The task is to find the biaxial strain in the (0001) plane at which BN (P6_3/mmc) has a band gap of 3.41 eV, to within 0.01 eV. The answer is sought through rVV10 calculations in the unnamed code. Calculations are available at the following settings only: -1, 0, +1 and +2 %.

The first calculation, at −1 %, yields 3.66 eV. At the extreme setting used first, the value was too high. This leaves only the settings on one side to be tried. The run at +1 % gives 3.49 eV. The straight line through the two most recent results meets the target at about +1.9 %. The nearest possible setting is +2 %, and it gives 3.41 eV. The result meets the target within the tolerance, and the search stops here, after three runs.